Search over biaxial strain in the (110) plane for a wanted minimum direct gap of GaP (zinc blende)

Here the biaxial strain in the (110) plane is varied until the calculated minimum direct gap of GaP (zinc blende) lies within 0.02 eV of 2.01 eV. All runs use revPBE in FLEUR MaX-R8.1. The geometries entering the workflow had already been relaxed using PBEsol, not the method of the property calculations. Runs are possible only at the following settings: -2, -1, 0, +1 and +2 %.

The initial run is made at +2 % and returns 1.58 eV. With the starting setting at the edge of what is available and its result below the target, the search can only proceed in one direction. It moves to +1 %, where the calculation returns 1.80 eV.

The linear estimate from the last two runs is about 0.0 %. Taking the nearest available setting, 0 %, the calculation gives 2.00 eV. This meets the target of 2.01 eV: at 0 % the value is 2.00 eV, after three runs in total.